**Screening crystals that contain phosphorus for formation energy**

Exercise: which of 9 crystals that contain phosphorus has a formation energy of −0.1025 eV/atom, within 0.0100 eV/atom? The formation energy is calculated one candidate at a time with PBEsol+D3(BJ)-ATM in the unnamed plane-wave code.

For each candidate, the mean nearest-neighbour distance from earlier calculations is:

```
candidate   structure  mean nearest-neighbour distance (Å)
Al3AsP2          P3m1                                 2.36
Ga3InSbP3         R3m                                 2.42
In4SbP3         P-43m                                 2.57
GaIn3SbP3         R3m                                 2.47
Al4GaAs4P         R3m                                 2.41
Ga2In2SbP3       Cmm2                                 2.44
In3AsP2          P3m1                                 2.54
Ga4SbP3         P-43m                                 2.39
Ga3AsP2          P3m1                                 2.35
```

In earlier results for crystals that contain phosphorus, crystals with a larger mean nearest-neighbour distance mostly have a higher formation energy. This rule, which applies to crystals that contain phosphorus, directs the search.

1. Start with Ga3AsP2. The result is −0.3375 eV/atom.
2. This is too low, so a crystal with a larger mean nearest-neighbour distance is tried next: GaIn3SbP3, whose mean nearest-neighbour distance is 2.47 Å. It gives −0.1066 eV/atom.

The result meets the target of −0.1025 eV/atom, so this is the crystal that was looked for.